# Finding the number of layers that gives TaTe2 (P6_3/mmc) a target work function

The question is which number of layers brings the work function of TaTe2 (P6_3/mmc) to 5.01 eV within 0.01 eV. I calculate this with rSCAN in GPAW 26.7.0. The geometries used here had been relaxed with PBE+D3(BJ) in advance. Runs were possible only at 1, 2, 3 and 5 layers, so the answer is limited to these settings.

Starting at 2 layers, I get 5.11 eV.

That is too high, and from one run I cannot tell which way to go, so I make a second run at 1 layer. It gives 5.01 eV. With this, the search is done. The result is within the tolerance, and it took two runs.